Using PBE+D3 in GPAW 26.7.0, we go through 11 crystals that contain aluminium one at a time, looking for an effective hole mass of 0.675 mₑ within 0.020 mₑ. Earlier calculations give us the band gap of every candidate, listed below.

| candidate | structure | band gap (eV) |
|---|---|---|
| AlGa2InAs4 | Pm | 0.404 |
| Al3SbAs2 | P3m1 | 0.706 |
| AlGa2InP4 | P-4m2 | 1.366 |
| AlGaTe2 | P3m1 | 0.614 |
| AlInO3 | R-3c | 2.104 |
| AlGaIn2S6 | R3 | 0.874 |
| Al2InAs3 | P3m1 | 0.779 |
| GaAlP2 | P3m1 | 1.583 |
| Al4SbAs3 | Amm2 | 0.791 |
| AlGa2In2P5 | Cm | 1.314 |
| AlGa2In2As3P2 | Cm | 0.536 |

The choice is guided by earlier results for crystals that contain aluminium, in which those with a larger band gap mostly have a larger effective hole mass.

Our first calculation, for AlGaTe2, gives 0.286 mₑ.

That is too low, so next we take a crystal with a larger band gap: AlGaIn2S6, whose band gap is 0.874 eV. It gives 0.667 mₑ.

Close enough to 0.675 mₑ. This crystal is the one we were after.